**A target volume per atom among crystals of space group R3m**

We calculate the volume per atom of 10 crystals of space group R3m one by one with PET-OMat-S in UPET 0.3.1 until one reaches 11.278 Å³ within 0.300 Å³. We start from the known mean atomic mass of the candidates, listed below.

| candidate | mean atomic mass (u) |
|---|---|
| LaCe2Ir9 | 179.09 |
| Nb2Si3C5 | 33.01 |
| CdCu3SiSnO8 | 41.27 |
| CoNiPdIrSi8 | 53.41 |
| GaIn3P4 | 67.26 |
| SrTiNi2P2 | 52.47 |
| Al2Ga3P4N | 40.10 |
| VInC2 | 47.45 |
| Be3CdSe2S2 | 45.19 |
| TaSi4C5 | 35.33 |

Earlier results establish a rule that holds for crystals of space group R3m: the mean atomic mass and the volume per atom mostly rise together. This rule steers the search. The search starts at CdCu3SiSnO8, whose volume per atom is 11.665 Å³. To bring the result down, we take a crystal with a lower mean atomic mass, namely TaSi4C5 at 35.33 u. Its result is 11.240 Å³. This crystal meets the target of 11.278 Å³, and the search stops.